### Matching a target maximum atomic spin moment within crystals of space group Immm

The aim is to identify, among 9 crystals of space group Immm, a crystal with a maximum atomic spin moment of 1.787 μB within 0.060 μB, calculating the maximum atomic spin moment of one candidate after another with PBE in SIESTA. The geometries are taken from an earlier relaxation carried out with PBEsol. Values of the density of states near the Fermi level from earlier calculations are available for all candidates and are shown below.

```json
[
  {"candidate": "CoMo3", "DOS within 0.2 eV of the Fermi level (states/eV per atom)": 1.04},
  {"candidate": "Nb2CrCN2", "DOS within 0.2 eV of the Fermi level (states/eV per atom)": 0.51},
  {"candidate": "Ni2Pt", "DOS within 0.2 eV of the Fermi level (states/eV per atom)": 1.46},
  {"candidate": "CrGa4", "DOS within 0.2 eV of the Fermi level (states/eV per atom)": 0.41},
  {"candidate": "AlCo2Rh", "DOS within 0.2 eV of the Fermi level (states/eV per atom)": 0.97},
  {"candidate": "Ni2Au", "DOS within 0.2 eV of the Fermi level (states/eV per atom)": 1.64},
  {"candidate": "AlCo2Ir", "DOS within 0.2 eV of the Fermi level (states/eV per atom)": 0.99},
  {"candidate": "Zr2VN3", "DOS within 0.2 eV of the Fermi level (states/eV per atom)": 0.45},
  {"candidate": "Mn2CoO3", "DOS within 0.2 eV of the Fermi level (states/eV per atom)": 0.56}
]
```

Earlier results for crystals of space group Immm show that those with a higher density of states near the Fermi level mostly have a smaller maximum atomic spin moment, and this guides the choice of candidates. The crystal Ni2Pt comes first, and its maximum atomic spin moment turns out to be 0.706 μB. Since the result lies below the target, the next candidate should have a lower density of states near the Fermi level. The crystal AlCo2Ir, with 0.99 states/eV per atom, gives 1.589 μB. Following a straight line through the last two results, the target should lie at a density of states near the Fermi level of about 0.88 states/eV per atom. The nearest candidate still available is AlCo2Rh, with 0.97 states/eV per atom, and it gives 1.624 μB. The value is too low, which points to a lower density of states near the Fermi level. The next choice, Mn2CoO3 at 0.56 states/eV per atom, yields 4.171 μB. After four runs, the closest result remains that of AlCo2Rh, at 1.624 μB. The search rule and the values obtained so far indicate that the wanted crystal has a density of states near the Fermi level between 0.56 states/eV per atom and 0.97 states/eV per atom, and as no untried candidate lies in that range, the search ends without a match.